To find a crystal with an ionisation energy of 8.968 eV (within 0.050 eV) among 8 films that contain oxygen, I ran SCAN+rVV10 calculations in VASP, one candidate after another. These calculations start from structures relaxed earlier with HSE06.

For each candidate, the band gap is known from earlier work, and I've listed it below.

```
candidate         crystal structure    film  band gap (eV)
Bi2SeO6(110)                   Ccce  10.7 Å            3.1
TaGaO4(001)                    P2/c   9.9 Å            3.4
Ca2PtO4(100)                   Pbam  11.4 Å            0.6
CaSnO3(11-20)                   R-3  11.0 Å            2.8
GeO2(101)                  P4_12_12   8.2 Å            3.9
Sr2ScBiO6(11-20)                R-3  11.6 Å            1.8
ZnGeO3(001)                    Pnma  10.0 Å            1.9
LaBiO4(001)                    C2/c  10.3 Å            1.2
```

Among films that contain oxygen, a larger band gap usually goes with a higher ionisation energy, at least in earlier results. That steered which candidates I picked. First up was Sr2ScBiO6(11-20), at 6.227 eV. The value falls short, which calls for a larger band gap. GeO2(101), with 3.9 eV, gave 8.941 eV. This crystal fits the target, so no further candidates needed checking.